### Which of the crystals of space group P4/m has the wanted elastic constant C12

Problem: which of the 12 crystals of space group P4/m has an elastic constant C12 of 187.8 GPa, to within 5.0 GPa? The elastic constant C12 is calculated with SevenNet-l3i5 in SevenNet 0.13.0, one candidate at a time.

We begin with the volume per atom of each candidate, known from earlier calculations.

| candidate | volume per atom (Å³) |
|---|---|
| Li2NbVO6 | 10.894 |
| Li2NbBiO6 | 12.624 |
| Na2TaNbO6 | 12.379 |
| Li2TaPO6 | 9.709 |
| Cr4FeCoB4 | 8.888 |
| Li2TaNbO6 | 11.750 |
| MnCr4FeB4 | 8.930 |
| Cs2GeSnI6 | 46.111 |
| MnFeW4B4 | 10.637 |
| Li2TaSbO6 | 11.543 |
| Sr2HfSnO6 | 13.874 |
| Li2NbSbO6 | 11.646 |

Earlier results for crystals of space group P4/m show that those with a larger volume per atom mostly have a lower elastic constant C12. This guides the choice.

We begin with Sr2HfSnO6, which gives 94.3 GPa. The result is too low, so a crystal with a smaller volume per atom comes next: Cr4FeCoB4, with a volume per atom of 8.888 Å³. It gives 201.2 GPa. A linear estimate from the last two results gives a volume per atom of roughly 9.513 Å³. The closest remaining candidate is Li2TaPO6, at 9.709 Å³, which gives 124.3 GPa. The value is too low. Moving to a smaller volume per atom, MnCr4FeB4 (8.930 Å³) gives 191.1 GPa. That matches the target within the tolerance, and the search is complete after four runs.